**The biaxial strain in the (001) plane at which Mo2SeS3 (P2_1/m) attains a chosen band gap**

We ask at which biaxial strain in the (001) plane the band gap of Mo2SeS3 (P2_1/m) reaches 0.874 eV, within 0.020 eV, and answer this with rev-vdW-DF2 calculations in VASP. Runs are available at -2.4, -1.2, 0, +1.2 and +2.4 % and at no other settings.

The first run, at 0 %, gives 0.774 eV. Since the result is too low and one run alone does not show the direction, a second run followed at +1.2 %. It yields 0.709 eV. Following a straight line through the two most recent runs, we expect the target around -1.8 %. At -2.4 %, the nearest available setting, we obtain 0.874 eV. This is within the tolerance of the target value, so the search ends here after three runs.